Which of 11 sheets that contain platinum has a band gap of 1.11 eV, within 0.05 eV? To answer this, the band gap is calculated with PBEsol in GPAW for one candidate after another.

The following table gives the mean nearest-neighbour distance of the candidates, based on earlier calculations.

| candidate | mean nearest-neighbour distance (Å) |
|---|---|
| Pd2Pt2TeSe3S4 | 2.30 |
| PdPtTeSeS2 | 2.32 |
| PdPtTe2S2 | 2.35 |
| ZrHf2PtS8 | 2.46 |
| Pt6TeSe10S | 2.48 |
| PtSnTe2S2 | 2.53 |
| ZrPtTe2S2 | 2.51 |
| Hf2Pt2Se3S5 | 2.48 |
| NbPtSnSe6 | 2.55 |
| Pd2Pt2Te3SeS4 | 2.34 |
| ZrPtTeSe3 | 2.57 |

Since earlier results for sheets that contain platinum mostly pair a larger mean nearest-neighbour distance with a smaller band gap, the mean nearest-neighbour distance of each candidate serves as a guide to its band gap. The first candidate is Hf2Pt2Se3S5, and its band gap comes out at 0.88 eV. The result is below the target. We therefore move to a crystal with a smaller mean nearest-neighbour distance, namely ZrHf2PtS8 (2.46 Å), which gives 0.80 eV. Contrary to the rule of thumb, ZrHf2PtS8 moved the result further from the target. This shows that the mean nearest-neighbour distance is not all that matters. We continue. Since the value is too low, the next choice is PdPtTe2S2, with a smaller mean nearest-neighbour distance of 2.35 Å. The result is 1.09 eV. With this result, the search for a crystal near 1.11 eV is complete.